The task is to find the biaxial strain in the (0001) plane at which AlGa2InO6 (R3) has a volume per atom of 10.08 Å³. A result within 0.04 Å³ counts. We use PBEsol in VASP. We can only run the calculation at a fixed set of settings. These are -4.5, -3, -1.5 and 0 %.

The first run is at −4.5 %. It gives 9.60 Å³. We are too low at the moment. Recall that stretching a crystal usually gives it more volume. This points us to −1.5 %, which gives 9.97 Å³. A linear estimate gives about −0.6 %. We pick 0 %, the closest available setting. The run gives 10.15 Å³. Neither −1.5 % nor 0 % works. They are neighbouring settings, and the target of 10.08 Å³ lies between their results, but outside the tolerance of each. The best we can offer is 0 %, with 10.15 Å³. A straight line between the two points crosses the target at about −0.6 %.